This entry follows a search through 11 films that contain vanadium for a surface energy of 0.4 J/m², within 0.1 J/m². Each candidate is calculated in turn with r2SCAN, using VASP.

From earlier calculations, the candidates have the following values of mean nearest-neighbour distance:

```
candidate     crystal structure    film  mean nearest-neighbour distance (Å)
ZrVN2(10-10)               R-3m   4.5 Å                               1.9767
VCoSi(110)         half-Heusler   9.5 Å                               2.2675
ZrVC2(11-20)               R-3m   4.7 Å                               2.0778
Ti2VN3(001)              I4/mmm  18.8 Å                               2.0455
MgV2O6(010)                C2/m   5.2 Å                               1.7216
VWGe4(110)                 C2/m   9.1 Å                               2.6068
YVO4(001)                I4_1/a  11.1 Å                               1.8172
V3B2(100)                P4/mbm   5.7 Å                               2.0220
VO2(001)               P4_2/mnm   5.6 Å                               1.7770
VWSi4(110)                 C2/m  11.7 Å                               2.5202
V2CdO6(010)                C2/m   7.2 Å                               1.7445
```

Earlier results for films that contain vanadium show that those with a larger mean nearest-neighbour distance mostly have a higher surface energy. This helps decide which candidate to try next.

We start with ZrVN2(10-10), which gives 2.4 J/m². Too high. We move to a smaller mean nearest-neighbour distance and try MgV2O6(010) (1.7216 Å), which gives 0.5 J/m². This crystal is the one we were after, and the search ends.